### The strain normal to the plane of Hf (hcp) as a function of biaxial strain in the (0001) plane

At which biaxial strain in the (0001) plane does the strain normal to the plane of Hf (hcp) reach -0.6 %, within 0.1 %? I answer this question with calculations using PET-OMat-S in UPET. The available data are limited to the settings -2, -1, +1 and +2 %.

I started the search at -2 %, where the value comes out as 1.3 %.

The value so far is too high. Since a crystal that is stretched in a plane usually gets thinner across it, I move to -1 %, which gives 0.6 %.

A linear estimate from the last two results places the target near +0.7 %. I therefore ran at +1 %, the closest setting available, which gives -0.6 %.

That is close enough to -0.6 %, and the search is complete.